## Selecting one of the crystals that contain oxygen by its mean nearest-neighbour distance

Which of 9 crystals that contain oxygen has a mean nearest-neighbour distance of 1.99 Å, within 0.01 Å? Candidates are calculated one at a time with PBE in SIESTA. The mean atomic mass is available for all candidates and appears in the following table.

| candidate | mean atomic mass (u) |
|---|---|
| NaVZnO4 (Cmcm) | 29.0 |
| LiGaO2 (P3m1) | 27.2 |
| ZnCoO2 (P3m1) | 39.1 |
| Li2MgPbP2O8 (P-3) | 31.1 |
| Sr2ZrO4 (I4/mmm) | 47.2 |
| Mg2GeSnO6 (R3) | 33.6 |
| LiNbO3 (P6_3) | 29.6 |
| MgGa2O4 (Imma) | 32.5 |
| HfGeO4 (Cmmm) | 52.5 |

We rely on a trend found in earlier results for crystals that contain oxygen. A higher mean atomic mass there mostly comes with a larger mean nearest-neighbour distance. This trend informs which candidate to try. Starting with MgGa2O4, the result is 1.95 Å. The result is below the target. A higher mean atomic mass is chosen next: Mg2GeSnO6, with 33.6 u, which gives 1.99 Å. The crystal therefore meets the target. No further candidates were examined.